Among 11 crystals that contain germanium, we seek one whose density is 3.5 g/cm³ within 0.2 g/cm³, calculating candidates one by one with PET-OMat-S in UPET 0.3.1.

Known values of mean atomic mass for the candidates are as follows.

| candidate | structure | mean atomic mass (u) |
|---|---|---|
| W2MoSi4Ge2 | C2/m | 80.14 |
| Si6Ge5Sn | P31m | 54.20 |
| CdGeBiN | P3m1 | 102.01 |
| TiNiSi2Ge2 | C2 | 51.33 |
| Fe2Co4GePb | P4/mmm | 78.41 |
| Si2Ge3Sn3 | Cm | 78.77 |
| Li2GePbS4 | I-42m | 52.74 |
| Sc4AlGeC2 | P-6m2 | 37.93 |
| MnCo2CuGe2 | P-3m1 | 63.60 |
| SiGe | R3 | 50.36 |
| Si3Ge5 | Pm | 55.93 |

For crystals that contain germanium, earlier results link a higher mean atomic mass with a higher density in most cases, which indicates where to look next. For MnCo2CuGe2, the first candidate, the result is 8.5 g/cm³. This is too high, so a crystal with a lower mean atomic mass is next: Sc4AlGeC2, with 37.93 u. It gives 3.6 g/cm³. This crystal meets the target of 3.5 g/cm³, so the search ends after two runs.